The task is to pick out, among 16 films with (11-20) faces, one with an ionisation energy of 4.2 eV, within 0.1 eV. Each candidate is calculated in turn with r2SCAN in the unnamed plane-wave code. The table below gathers the band gap of each candidate, taken from earlier calculations.

| candidate | crystal structure | film | band gap (eV) |
|---|---|---|---|
| Y2ZnNiO6(11-20) | R-3 | 5.4 Å | 0.678 |
| Si2GeSn(11-20) | R3m | 10.3 Å, H-capped | 1.259 |
| Al2O3(11-20) | R-3 | 4.8 Å | 4.184 |
| ScInN2(11-20) | R-3m | 11.5 Å | 0.643 |
| Zn2Cd2HgS5(11-20) | R3m | 6.0 Å | 2.241 |
| CdHgTeS(11-20) | R3m | 8.9 Å | 1.286 |
| Al4SbAsP2(11-20) | R3m | 4.1 Å | 2.271 |
| BP(11-20) | wurtzite | 6.3 Å | 1.594 |
| LiSbO3(11-20) | R-3 | 10.4 Å | 2.845 |
| BaNiF6(11-20) | R-3m | 3.7 Å | 2.089 |
| RbSrCO3F(11-20) | P-6m2 | 13.2 Å | 4.290 |
| GaInSb2(11-20) | R3m | 8.9 Å | 0.885 |
| Mg2CdHgTe4(11-20) | P3m1 | 6.9 Å | 2.174 |
| MgCd2O3(11-20) | P3m1 | 5.2 Å | 1.558 |
| InBPN(11-20) | P3m1 | 5.1 Å | 0.666 |
| Al2InN3(11-20) | P3m1 | 8.1 Å | 1.440 |

In earlier calculations on films with (11-20) faces, a larger band gap has mostly been accompanied by a higher ionisation energy, which gives the search a sensible direction. For RbSrCO3F(11-20), the first crystal tried, the result is 5.6 eV. The value lies above the target. A smaller band gap is needed, and LiSbO3(11-20), with 2.845 eV, gives 7.6 eV. The result for LiSbO3(11-20) does not follow the rule of thumb and ends up further from the target. Clearly the band gap is not everything, and the search proceeds. Being too high, the result points towards a smaller band gap, so ScInN2(11-20) is tried next. Its band gap is 0.643 eV, and it yields 4.2 eV. The result sits close enough to the target to settle the matter, and the search ends with this crystal after three runs.